## Adjustment of the density of states near the Fermi level of ThAl2 (P6/mmm) through the thickness of a film with (11-20) faces

The question addressed here is which thickness of a film with (11-20) faces yields a density of states near the Fermi level of 1.16 states/eV per atom for ThAl2 (P6/mmm), within 0.03 states/eV per atom. It is answered by r2SCAN calculations in the unnamed code. The set of settings for which runs are possible is limited to 4.4, 6.6, 8.8 and 11 Å.

The initial run is performed at 6.6 Å and gives 0.94 states/eV per atom.

A second run is required because the first value lies below the target and a single point does not indicate the direction. At 11 Å, 0.58 states/eV per atom is obtained.

The direction of the last step proved wrong. A calculation at 4.4 Å, on the other side, gives 1.17 states/eV per atom.

The target value, 1.16 states/eV per atom, is thus reached within the tolerance, and the search was stopped.